## Search over strain along [110] under uniaxial stress for a target uniaxial stress in TaO2F (P4/mmm)

At which strain along [110] under uniaxial stress does TaO2F (P4/mmm) attain a uniaxial stress of 1.7 GPa, within 0.3 GPa? The question was addressed by a series of PBEsol calculations in GPAW 26.7.0. Calculations are available only at -1.5, -0.75, +0.75 and +1.5 %.

Starting at +1.5 % gave 3.1 GPa.

It is known that more stretching needs more tensile stress. Because the current value is too high, +0.75 % was chosen next, and it yielded 1.6 GPa.

This lies within the tolerance, and the search was completed.

Interpolation between the runs indicates that exactly 1.7 GPa would be reached at about +0.800 %.